Question: at which pressure does the mean nearest-neighbour distance of CoCu2SiS4 (I-42m) reach 2.2100 Å, within 0.0040 Å? We answer this with MACE-MPA-0 calculations in MACE. Runs can be done at 0, 2.5, 5 and 10 GPa and nowhere else. Any answer has to come from one of these settings.

Run 1 is at 10 GPa and gives 2.1550 Å. The search stands at a value that is too low. It is known that pressure usually brings the atoms closer together. Following that, the next setting is 2.5 GPa. It gives 2.1980 Å. A straight line through the last two runs reaches the target at about 0.4 GPa. The nearest available setting is 0 GPa, which gives 2.2169 Å. The search ends without a match. The target, 2.2100 Å, falls between the results for the neighbouring settings 0 GPa and 2.5 GPa. Both miss it by more than the tolerance. 0 GPa comes closest, at 2.2169 Å. Interpolating linearly gives about 0.9 GPa.